## Search among sheets that contain antimony for a target ionisation energy

Among 10 sheets that contain antimony, one with an ionisation energy of 5.952 eV, within 0.050 eV, was sought. Candidates were calculated one after another with PBEsol+D3 in GPAW 26.7.0. The calculations used structures relaxed beforehand with PBE+D3(BJ). Each candidate's band gap, as obtained in earlier calculations, is given in the following table.

```json
[
  {"candidate": "Sb2Te2Se", "form": "2 layers", "band gap (eV)": 0.396},
  {"candidate": "Bi2Sb4Te9", "form": "2 layers", "band gap (eV)": 0.467},
  {"candidate": "BiSbS3", "form": "single layer", "band gap (eV)": 1.136},
  {"candidate": "BiSbTeSe2", "form": "parallel, Se over Sb", "band gap (eV)": 0.618},
  {"candidate": "Bi3SbTe6", "form": "2 layers", "band gap (eV)": 0.520},
  {"candidate": "BiSbTe2Se", "form": "turned 180°, Te over Sb", "band gap (eV)": 0.498},
  {"candidate": "Sb2Te3", "form": "3 layers", "band gap (eV)": 0.275},
  {"candidate": "Sb2S3", "form": "2 layers", "band gap (eV)": 0.934},
  {"candidate": "BiSbI6", "form": "2 layers", "band gap (eV)": 2.168},
  {"candidate": "Sb2Se3", "form": "4 layers", "band gap (eV)": 0.732}
]
```

Earlier data on sheets that contain antimony linked a larger band gap with a higher ionisation energy in most cases. This relation, limited to sheets that contain antimony, directed the search.

Candidate 1, Sb2Se3, gave an ionisation energy of 4.866 eV. Below target, so the search moved to a larger band gap: BiSbI6 (2.168 eV) gave 5.935 eV. The result for BiSbI6, 5.935 eV, met the target of 5.952 eV. The search ended after two runs.